**Searching crystals that contain hafnium for a target shear modulus**

I look among 11 crystals that contain hafnium for one with a shear modulus of 42 GPa within 1 GPa, calculating each candidate in turn with SevenNet-l3i5+D3(BJ) in SevenNet.

The volume per atom of each candidate is known from earlier calculations and is listed below.

| candidate | structure | volume per atom (Å³) |
|---|---|---|
| HfZn2SnO6 | Cm | 12.453 |
| ZrHfTiSnO8 | C222 | 13.557 |
| HfSiC2 | P3m1 | 13.290 |
| ZrHf2S6 | C2/m | 21.793 |
| HfSn2Se5S | Cm | 25.004 |
| Hf2SnS6 | C2/m | 21.878 |
| HfTiCl8 | P2 | 25.881 |
| Y2HfTiO7 | Cm | 15.572 |
| HfTiSe4 | Pc | 21.018 |
| HfS2 | CdI2 type | 21.646 |
| RbHf2AlS5O | Amm2 | 22.587 |

Among crystals that contain hafnium, those with a larger volume per atom have mostly shown a lower shear modulus in earlier results. I relied on this when selecting candidates.

Starting with HfTiSe4, I obtain a shear modulus of 28 GPa.

The last result falls short, so I turn to ZrHfTiSnO8, whose volume per atom of 13.557 Å³ is smaller. This gives 41 GPa.

It matches the target of 42 GPa, so the search ends with this crystal.